The question is which of 12 crystals of three elements has a maximum atomic spin moment of 7.08 μB, within 0.20 μB. The maximum atomic spin moment is calculated with PBE+U in VASP, one candidate at a time.

From earlier calculations we already know the volume per atom of each candidate:

```json
[
  {"candidate": "CaCo2O4 (Pnma)", "volume per atom (Å³)": 9.6},
  {"candidate": "Gd3Al10Ga2 (Imm2)", "volume per atom (Å³)": 20.3},
  {"candidate": "Co2SnO4 (Imma)", "volume per atom (Å³)": 12.0},
  {"candidate": "GdIn4Rh (Pmma)", "volume per atom (Å³)": 23.2},
  {"candidate": "Eu4Ga12Pd (Im-3m)", "volume per atom (Å³)": 20.9},
  {"candidate": "MnP2O7 (P2_1)", "volume per atom (Å³)": 12.5},
  {"candidate": "Eu2Zn5Si3 (P4mm)", "volume per atom (Å³)": 19.0},
  {"candidate": "EuGaPd2 (Pnma)", "volume per atom (Å³)": 20.2},
  {"candidate": "EuAlCo (Pnma)", "volume per atom (Å³)": 19.7},
  {"candidate": "Mn2CoO5 (Amm2)", "volume per atom (Å³)": 11.2},
  {"candidate": "MnCu5F8 (R-3m)", "volume per atom (Å³)": 13.3},
  {"candidate": "Mn3Cu3O8 (R-3m)", "volume per atom (Å³)": 10.7}
]
```

Earlier results for crystals of three elements show that those with a larger volume per atom mostly have a larger maximum atomic spin moment. That is a useful guide when choosing the next candidate.

First up is Co2SnO4, with a maximum atomic spin moment of 2.69 μB. Too low. A larger volume per atom should help, so Eu4Ga12Pd is next, with a volume per atom of 20.9 Å³, and it gives 6.69 μB. Drawing a straight line through the last two points, the target sits near a volume per atom of 21.8 Å³. The closest remaining crystal is GdIn4Rh, at 23.2 Å³, which gives 6.97 μB. So this crystal is the one, found after three runs.